Search among crystals that contain oxygen for a target minimum direct gap

Calculations with PBE0 in Quantum ESPRESSO 7.5 were made, one candidate at a time, to find which of 9 crystals that contain oxygen had a minimum direct gap of 2.69 eV within 0.09 eV. These calculations used structures relaxed previously with PBEsol.

For all candidates the mean atomic mass was known in advance:

| candidate | structure | mean atomic mass (u) |
|---|---|---|
| LiO | P-6m2 | 11 |
| Ta2O5 | Pbam | 63 |
| NaReO4 | I4_1/amd | 46 |
| Ta2O5 | Cmmm | 63 |
| TaNb2VO10 | Cm | 41 |
| Cu2O | Pn-3m | 48 |
| TiO2 | I4_1/amd | 27 |
| LiO | P6_3/mmc | 11 |
| KNO2 | Imm2 | 21 |

Previous results for crystals that contain oxygen indicated that the minimum direct gap mostly fell as the mean atomic mass rose, those with a higher mean atomic mass having a smaller minimum direct gap. The search followed this.

First, TaNb2VO10 was calculated: 3.08 eV. The value was above the target. A higher mean atomic mass was needed, and Cu2O, at 48 u, gave 2.72 eV. This one fell within the tolerance and was taken as the result of the search for 2.69 eV.